Screening crystals that contain selenium by density of states near the Fermi level

We set out to find which of 9 crystals that contain selenium has a density of states near the Fermi level of 0.219 states/eV per atom, within 0.007 states/eV per atom, calculating the density of states near the Fermi level with r2SCAN+D3(BJ) in VASP for one candidate at a time. We took the crystal structures as relaxed earlier with PBE+D3(BJ).

We started from the known mean atomic mass of all candidates, given in the table below.

\begin{tabular}{lrr}
\hline
candidate & structure & mean atomic mass (u) \\
\hline
AlAgSeO & Pmm2 & 57.5 \\
BiSe & P2\_1/c & 144.0 \\
GaAgSeS & Amm2 & 72.2 \\
In2SeS2 & P-3m1 & 74.5 \\
In2Sb2Te5Se & Cm & 119.0 \\
GaAuSeS & P-6m2 & 94.4 \\
Al4Te3Se3 & P2/m & 72.8 \\
Sn2TeSeS2 & P3m1 & 84.7 \\
BiSe & zinc blende & 144.0 \\
\hline
\end{tabular}

For crystals that contain selenium, previous results indicate that the density of states near the Fermi level tends to be higher where the mean atomic mass is higher, and the choice of the next candidate followed this trend.

Our starting point was In2SeS2, for which the calculation gave 0.201 states/eV per atom. With the value below the target, we moved to Sn2TeSeS2, whose mean atomic mass of 84.7 u is higher, and found 0.215 states/eV per atom. That matches the target of 0.219 states/eV per atom, and the search was complete.